The density of MgO (rock salt) is to be brought to 3.61 g/cm³, within 0.02 g/cm³, by choosing the pressure. The calculations use Quantum ESPRESSO 7.5 with PBE. Calculations can be done at 0, 5, 10 and 20 GPa and at no other setting.

At 0 GPa, the first run gives 3.49 g/cm³. It is known that pressure raises the density. With the current value too low, the search continues at 10 GPa, which yields 3.70 g/cm³. The last two runs, joined by a straight line, point to about 5.7 GPa. At 5 GPa, the nearest setting available, the result is 3.60 g/cm³. This agrees with 3.61 g/cm³ to within the tolerance, and the search is complete.